The search concerns 9 crystals of three elements, and the goal is an elastic constant C12 of 46.8 GPa, within 6.0 GPa. With PET-OMat-S in UPET 0.3.1, the candidates are calculated one at a time.

Each candidate has a volume per atom known from earlier calculations. These values appear in the following table.

\begin{tabular}{lr}
\hline
candidate & volume per atom (Å³) \\
\hline
EuSnN2 (P3m1) & 18.474 \\
Tl2MoO6 (P-31m) & 13.247 \\
Al2SbAs (R3m) & 26.813 \\
Al3Ni4Pt (Im-3m) & 12.404 \\
W2TeO9 (P4/mmm) & 14.236 \\
HfVO4 (P-42\_1m) & 11.488 \\
Zn6GaBi (R-3m) & 18.902 \\
Mn2Ni9Pt (P4/mmm) & 11.563 \\
Fe3Co3Pd (R3) & 11.990 \\
\hline
\end{tabular}

Earlier results for crystals of three elements show that those with a larger volume per atom mostly have a lower elastic constant C12. This trend guides the choice of candidates.

We begin with Mn2Ni9Pt, which gives 151.7 GPa.

Being too high, the value points to a larger volume per atom. Accordingly, EuSnN2 (18.474 Å³) is calculated next, giving 68.9 GPa.

The linear estimate from the last two results is a volume per atom of about 20.319 Å³. Closest to this among those left is Zn6GaBi at 18.902 Å³, giving 45.1 GPa.

The crystal sought is therefore this one, found within the tolerance of the target after three runs.